# Crystals that contain indium: search by band gap

Among 14 crystals that contain indium, we look for a band gap of 0.770 eV, within 0.100 eV. One candidate at a time, SCAN calculations in VASP give the band gap. We take the structures from an earlier relaxation with PBEsol. The table lists the mean atomic mass of each candidate, which is already known.

```
candidate     structure  mean atomic mass (u)
Y2GaInO6          P-6m2                  45.8
ScInN2             R-3m                  46.9
GaIn3AsP3          Pmm2                  72.8
AlIn2Sb3           P3m1                 103.7
Ga2InBN4             Pm                  40.1
Sc2Al2GaInN6         C2                  34.4
Cs2InAgCl6        Fm-3m                  70.1
YAl2InO6             R3                  35.4
AlIn2AsN2          Imm2                  59.9
InPb2            I4/mmm                 176.4
InBN2              P3m1                  38.4
Y3InN4           I4/mmm                  54.7
AlIn3As2N2           Pm                  68.7
Al2GaInO6         P-6m2                  33.5
```

The choice of candidates follows earlier results for crystals that contain indium, in which those with a higher mean atomic mass mostly show a smaller band gap.

1. Our first calculation, for Cs2InAgCl6, yields 1.345 eV.
2. The result is too high. Next comes AlIn2Sb3, whose mean atomic mass is higher at 103.7 u, and it yields 0.266 eV.
3. A straight line through the last two results puts the target at a mean atomic mass of about 88.0 u. Of the crystals left, GaIn3AsP3 comes nearest, with 72.8 u. It gives 0.762 eV.

That makes this crystal the one we want, and we stop here.